## Finding the right volume per atom among crystals that contain hydrogen

Among 13 crystals that contain hydrogen, one was sought with a volume per atom of 11.72 Å³, within 0.30 Å³. The r2SCAN+D4 calculations, run in the unnamed code, took one candidate at a time.

For each candidate, the mean atomic mass was known beforehand:

```
candidate	structure	mean atomic mass (u)
Li4HN	I4_1/a	7.13
H4CSN2	Pnma	9.51
HC5SIO	P2_1/c	26.22
H4CSN2	P2_1/c	9.51
H4C9N2O	C2/m	9.76
TeH8C13	P2/c	13.26
As2H2C9S2Cl2	P-1	23.23
H3SeC4	P2_1/c	16.25
HgH4C3NF2	P-1	26.61
AsH4F	P6_3mc	16.33
LaH2	fluorite	46.98
H4NF	P6_3mc	6.17
HC4BrN	P-1	20.42
```

This rule held for crystals that contain hydrogen in earlier results: those with a higher mean atomic mass mostly had a larger volume per atom. It shaped the order of the search.

AsH4F was calculated first. Its volume per atom came to 26.50 Å³.

Since the value was above the target, H4NF was tried next, with a lower mean atomic mass of 6.17 u. The result was 10.06 Å³.

A straight line through the last two results put the target at a mean atomic mass of about 7.20 u. Of the remaining candidates, Li4HN came nearest, with 7.13 u, and it gave 9.46 Å³.

Li4HN went against the rule of thumb and moved the result away from the target. Other factors besides the mean atomic mass were at work, and the search continued. Since the value was below the target, TeH8C13 was tried next, with a higher mean atomic mass of 13.26 u. The result was 11.50 Å³.

The match was close enough to 11.72 Å³, and the search among the crystals ended with this one.